This search varies the biaxial strain in the (001) plane for Ag3Ir3W4Mo2 (Pm). The target density is 17.04 g/cm³, within 0.02 g/cm³. Each run is a calculation with PBEsol in VASP 6.6.1. Runs are possible only at -3, -2, -1 and 0 %.

The search starts at 0 %. The result is 16.69 g/cm³.

The value so far is too low. Since stretching a crystal usually lowers its density, the next setting is -1 %. It gives 16.88 g/cm³.

A straight line through the last two runs reaches the target at about -1.8 %. The nearest available setting is -2 %. It gives 17.05 g/cm³.

This is within the tolerance. The search ends.